So, for TiSiO4 (P2), we're looking for the share of Ti replaced by Sn where the mean nearest-neighbour distance comes out at 1.6917 Å, within 0.0020 Å. Each run is a PBEsol calculation in the unnamed code. Our options for the calculation are 0, 33.3, 66.7 and 100 %. Any answer has to be one of these.

Our first run is at 100 %, and it returns 1.7138 Å. Look at where we started: an end of the range, and the value was already too high. Only one direction is left, so we go to 33.3 %, which gives 1.6818 Å. Drawing a straight line through these two points, the target falls at roughly 54 %. We go to 66.7 %, the closest setting we can use, and get 1.6911 Å. That is within the tolerance, so we stop.